## Search over biaxial strain in the (001) plane for the target volume per atom of InP (zinc blende)

This search looks for the biaxial strain in the (001) plane at which the volume per atom of InP (zinc blende) comes to 24.526 Å³, within 0.040 Å³, using Vashishta in LAMMPS 22 Jul 2025. The search is limited to the settings -4.5, -3, -1.5 and 0 %.

A first run at 0 % returns 25.262 Å³.

The current result is too high, and stretching a crystal usually gives it more volume. The next run therefore uses -1.5 % and yields 24.923 Å³.

A straight line through the two latest results meets the target near -3.3 %, so the next run uses -3 % and returns 24.701 Å³.

A linear estimate from the last two runs puts the target near -4.2 %. We run at -4.5 %, the closest available setting, and obtain 24.506 Å³.

This lies within the tolerance of the target, so the search ends here.